The aim is to establish, by PBEsol calculations in VASP, the strain along [0001] under uniaxial stress at which the volume per atom of CsNiCl3 (P6_3/mmc) equals 25.256 Å³ to within 0.030 Å³. Only the settings -1.2, 0, +1.2 and +2.4 % are available for calculation.

We began at 0 %, which gives 25.453 Å³. It is known that stretching a crystal usually gives it more volume. As the present value is too high, the next run uses -1.2 %, which returns 25.265 Å³. The value falls within tolerance, which concludes the search after two runs.